To find the strain along [001] under uniaxial stress that brings the band gap of AgC2N3 (Cmcm) to 3.37 eV (within 0.01 eV), a series of r2SCAN calculations was run in the unnamed plane-wave code. Runs are available only at -1, 0, +1 and +2 %.

Starting at +2 % yields 3.20 eV.

Too low at the extreme setting means every candidate left lies on one side of it. The next run uses 0 % and returns 3.31 eV.

A straight line through the last two runs reaches the target at about −1.1 %. The nearest available setting is −1 %, which gives 3.37 eV.

The result meets the target (3.37 eV) within tolerance. Search complete.